The aim is to find, among 11 crystals of space group R3m, one with a minimum direct gap of 2.51 eV to within 0.09 eV. I compute the minimum direct gap for one candidate at a time using HSE03 in VASP. All structures were relaxed with r2SCAN prior to the calculations reported here.

Each candidate's mean atomic mass is known in advance, as listed in the following table.

```
candidate   mean atomic mass (u)
B5Sb2P3                     39.0
SnPb4TeS4                  120.3
Mg4CdSe2S3                  46.4
Al4GaAsP4                   37.6
Zn4CdSe2S3                  62.8
AlGaIn3P5                   59.6
CdHgSeS                    106.0
CdSnTe2                    121.6
Ga5As4P                     67.9
AlGaIn2Sb4                 101.7
Ga5Sb2P3                    68.5
```

Earlier results for crystals of space group R3m show that those with a higher mean atomic mass mostly have a smaller minimum direct gap. I use this trend to guide the choice of the next candidate. I begin with AlGaIn3P5 and find a minimum direct gap of 1.46 eV. The result falls short of the target. I therefore choose Al4GaAsP4, whose mean atomic mass is lower at 37.6 u, and obtain 2.53 eV. I therefore take this crystal as the one I was looking for, since its result meets the target within the tolerance. In total I made two runs.